Which of 12 crystals of space group Cm has a volume per atom of 13.30 Å³, within 0.80 Å³? The volume per atom is calculated with r2SCAN in VASP 6.6.1, one candidate at a time. Each candidate's mean atomic mass is already available. The table shows it:

| candidate | mean atomic mass (u) |
|---|---|
| TaV3B4 | 47.1 |
| SiGe4C5 | 37.9 |
| Si3Ge4Sn | 61.7 |
| AlGa2As2N | 55.0 |
| Y2AlIn3N6 | 52.8 |
| Zn4CdSeS4 | 58.1 |
| ScAl2GaSb4 | 82.0 |
| AlGa5As2P4 | 54.1 |
| CdGe2SnN4 | 54.1 |
| WMo2N3 | 69.6 |
| GeSn2Pb3 | 155.3 |
| Lu2AlGaO6 | 54.3 |

Among crystals of space group Cm, those with a higher mean atomic mass mostly have a larger volume per atom. We use this trend to choose the next candidate. Zn4CdSeS4 is calculated first and gives 21.24 Å³. Above target. We move to a lower mean atomic mass and calculate SiGe4C5, at 37.9 u. This gives 11.83 Å³. By a linear estimate, the target corresponds to a mean atomic mass of about 41.1 u. Among those left, TaV3B4 (47.1 u) is closest. The calculation gives 9.63 Å³. With TaV3B4, the value went the wrong way. The mean atomic mass alone does not decide the outcome. We go on. Since the result is too low, the next choice is AlGa2As2N, with a higher mean atomic mass of 55.0 u. The calculation gives 18.25 Å³. A straight line through the two latest results hits the target at a mean atomic mass of roughly 50.5 u. The best match left is Y2AlIn3N6 with 52.8 u. Its value is 12.85 Å³. This is within the tolerance. The search is complete.